Selection among crystals of space group C2/m by band gap

The search covers 13 crystals of space group C2/m. Target: a band gap of 3.957 eV, tolerance 0.200 eV. Each candidate is calculated separately with SCAN in VASP. The crystal structures were relaxed beforehand with a different method, PBEsol.

Known mean atomic mass for all candidates:

| candidate | mean atomic mass (u) |
|---|---|
| ScAlO3 | 24.0 |
| MnBiS2Cl | 72.7 |
| WP2 | 81.9 |
| AlRuBi2O6 | 64.2 |
| RhRu | 102.0 |
| GePb2C3 | 87.2 |
| TaAlO4 | 45.3 |
| InSb | 118.3 |
| La2MnAlO6 | 45.6 |
| Mn2ZnNi4Ge | 60.3 |
| Sb4N3F3 | 58.6 |
| HfSi3O8 | 32.6 |
| LaTaPb2O6 | 83.0 |

Guide for crystals of space group C2/m: a higher mean atomic mass mostly means a smaller band gap, according to earlier results.

The first candidate is WP2, with a band gap of 0.000 eV. The result is below the target, so the next candidate has a lower mean atomic mass: ScAlO3, at 24.0 u. It gives 4.831 eV. From a straight line through the two latest results, the target corresponds to a mean atomic mass of about 34.5 u. The next candidate is HfSi3O8, at 32.6 u, with a result of 4.032 eV. This crystal meets the target of 3.957 eV within tolerance. The search ends after three runs.